## Pb3Te2Se (P-3m1): setting the lattice parameter c by pressure

Using Quantum ESPRESSO with PBE, we look for the pressure at which the lattice parameter c of Pb3Te2Se (P-3m1) comes to 10.9190 Å, to within 0.0100 Å. Sampling is restricted to 0, 1, 2 and 3 GPa, with nothing in between.

At 0 GPa, the first run gives 11.1590 Å.

So far the result is too high. Because pressure usually shortens the lattice parameters, the search turns to 2 GPa. The run there gives 10.9940 Å.

Following a straight line through the last two runs leads to about 2.9 GPa. At 3 GPa, nearest to that, the result is 10.9214 Å.

This falls within the tolerance, so the search for 10.9190 Å ends with three runs.